This search covers 9 films with (001) faces. The target is an electron affinity of 1.23 eV, within 0.10 eV. r2SCAN calculations in GPAW 26.7.0 are run for one candidate at a time.

For each candidate, the band gap is already available from earlier calculations. These values are collected in the following table.

| candidate | crystal structure | film | band gap (eV) |
|---|---|---|---|
| AlGaS3(001) | C2/m | 13.5 Å | 1.80 |
| Na3SbS4(001) | I-43m | 10.7 Å | 2.56 |
| LiBr(001) | rock salt | 16.5 Å | 5.74 |
| BaBr2(001) | Pnma | 4.9 Å | 5.60 |
| MgC2(001) | I4/mmm | 16.9 Å | 2.35 |
| MgGeO3(001) | Pnma | 5.0 Å | 2.86 |
| BaO2(001) | I4/mmm | 10.1 Å | 2.79 |
| InAs(001) | Pa-3 | 11.1 Å | 0.61 |
| CaSO4(001) | Cmcm | 7.0 Å | 6.28 |

The choice of candidates follows a trend seen in earlier results for films with (001) faces. In these, a larger band gap usually comes with a smaller electron affinity. The search begins with InAs(001), which gives an electron affinity of 4.39 eV. The target is lower than this result. A candidate with a larger band gap is therefore chosen. BaBr2(001), at 5.60 eV, gives 2.10 eV. Too high, so we move to a larger band gap. The candidate is CaSO4(001), at 6.28 eV. The calculation yields 1.18 eV. This matches the target of 1.23 eV within the tolerance. It is the crystal that was sought.